Here, 12 crystals of three elements are candidates for a shear modulus of 55 GPa, with a tolerance of 7 GPa. Their shear moduli are calculated singly with MACE-MPA-0, run in MACE 0.3.16, until one fits.

Each candidate's mean nearest-neighbour distance is known from earlier work of this kind and is shown in the following table.

```
candidate	structure	mean nearest-neighbour distance (Å)
Fe3Ni4Pt	I4/mmm	2.555
MoSiC2	P-4m2	1.922
In5B2Sb7	R3m	2.622
Al2NiCu	P4/mmm	2.511
Fe4Si3Sn	R3	2.347
Hf2Nb3C5	R-3m	2.270
Al5NiAg2	Pmm2	2.615
CrMo2N3	R-3	2.097
ZnPbTe2	R-3m	3.007
Hf6CN5	C2/m	2.254
AlCu2Ag	P4mm	2.582
Ga4BiSb3	Pmm2	2.695
```

Earlier results for crystals of three elements show that those with a larger mean nearest-neighbour distance mostly have a lower shear modulus, and this guides the choice among the candidates. Calculated first, Hf6CN5 has a shear modulus of 151 GPa. The result exceeds the target, and the search turns to a larger mean nearest-neighbour distance. The choice is In5B2Sb7, at 2.622 Å, which yields 17 GPa. A linear estimate from the last two results gives a mean nearest-neighbour distance of about 2.518 Å. Al2NiCu is nearest among those left. Its mean nearest-neighbour distance is 2.511 Å, and it gives 51 GPa. With this value close to 55 GPa, the search has found its crystal after three runs.